# Search for the pressure that gives ScTaO4 (Cmc2_1) a target lattice parameter a

At which pressure does ScTaO4 (Cmc2_1) have a lattice parameter a of 3.699 Å? A deviation of up to 0.001 Å is accepted. The search uses PBEsol calculations run in VASP. No runs can be made at settings other than 0, 5, 10 and 15 GPa.

The first setting is 0 GPa. It yields 3.718 Å. The last result was too high. It follows from physics that pressure usually shortens the lattice parameters. The search accordingly proceeds to 5 GPa. The run gives 3.712 Å.

By a straight line through the last two points, the target lies near 15.8 GPa. 15 GPa is the nearest setting available. It yields 3.690 Å. The last two results define a straight line. It meets the target near 10.9 GPa. The next run is at 10 GPa, the nearest available setting, and gives 3.699 Å. This value is within the tolerance around the target of 3.699 Å. The search is complete after four runs.